We looked among 10 crystals that contain nickel for one whose mean nearest-neighbour distance came to 2.43 Å, within 0.01 Å, calculating one candidate after another with MACE-MPA-0 in MACE.

The known mean atomic mass of the candidates is shown in the following table.

```
candidate       structure  mean atomic mass (u)
LaNi3B2            P6/mmm                  56.1
Ti4Co5Ni           P4/mmm                  54.5
Ni7PdSi8               Cm                  46.4
FeNi2TeO6              R3                  39.7
CoNiPd2Si2Ge2          Pm                  66.5
Ni2Pd5Si2Ge2         P3m1                  77.4
FeNi3          Cu3Au type                  58.0
NiCu9Pt2           P4/mmm                  85.1
ErFeNiSi2           I-4m2                  67.6
GaNi2Ru           Heusler                  72.0
```

This rule held for crystals that contain nickel in earlier results: those with a higher mean atomic mass mostly had a larger mean nearest-neighbour distance. It shaped the order of the search. First came NiCu9Pt2, and its mean nearest-neighbour distance turned out to be 2.58 Å. With the result too high, the next pick was GaNi2Ru, whose mean atomic mass was lower at 72.0 u. It gave 2.54 Å. The value was too high, pointing to a lower mean atomic mass. The next candidate, CoNiPd2Si2Ge2 with 66.5 u, gave 2.38 Å. Joining the last two results with a straight line suggested a mean atomic mass near 68.2 u. ErFeNiSi2, at 67.6 u, was the nearest remaining choice and gave 2.43 Å. That was close enough to 2.43 Å, so this crystal was the one the search had been looking for. It took four runs.